The question here is at which share of Ge replaced by Si the volume per atom of Ge (diamond) reaches 20.73 Å³, within 0.07 Å³. I answered it with PBE calculations in GPAW 26.7.0. We were limited to runs at 0, 37.5, 50, 87.5 and 100 %.

The first calculation is at 87.5 %. The result is 20.89 Å³. The first result is too high. It is not yet clear which way to go. To find out, a run at 50 % follows. It gives 22.10 Å³. The direction of the last step was wrong. A run on the other side, at 100 %, gives 20.52 Å³. The settings 87.5 % and 100 % are neighbours. The target of 20.73 Å³ lies between their results. Neither result is within the tolerance. The closest one is 87.5 %, with 20.89 Å³. A straight line between the two results reaches the target at about 93 %.